### Searching films that contain aluminium for a given electron affinity

Among 13 films that contain aluminium, we look for one with an electron affinity of 3.73 eV ± 0.05 eV. Candidates are calculated one by one with PBE in GPAW. Structures had been relaxed with PBEsol before these calculations. Known band gaps of the candidates, from earlier calculations:

```
candidate        crystal structure                     film  band gap (eV)
AlIn2Sb2As(010)               Imm2                   19.9 Å           0.42
Al3Sb2As(11-20)               P3m1                    8.5 Å           0.81
Al4GaAs5(100)                  I-4                    9.0 Å           0.56
Al3SbAs2(11-20)               P3m1                    4.1 Å           1.72
AlGa2P2N(100)                 Imm2                    7.2 Å           0.51
AlIn2Sb3(11-20)               P3m1                    6.8 Å           0.16
AlIn4Sb5(100)                 Imm2                    6.9 Å           0.19
Al2GaInN4(010)                   –  12 Å, Ga at the surface           1.36
AlBN2(010)                  Pmc2_1                   10.0 Å           2.11
Al2GaInS6(010)                  Cm                    7.4 Å           0.70
AlGa2N3(10-10)                   –   8 Å, Al at the surface           1.87
GaAlAs2(010)                    Cm                    8.0 Å           1.09
AlPO4(100)                     I-4                    5.1 Å           5.58
```

For films that contain aluminium, a larger band gap has mostly gone with a smaller electron affinity in earlier results, and the choice follows this.

First candidate: Al2GaInS6(010), with 4.50 eV.

The result is above the target. A larger band gap is needed, so AlGa2N3(10-10) (1.87 eV) comes next and gives 3.57 eV.

The last two results give a linear estimate of about 1.67 eV for the band gap. Among the rest, Al3SbAs2(11-20) (1.72 eV) is nearest. It gives 3.71 eV.

That is the crystal we were looking for, found after three runs.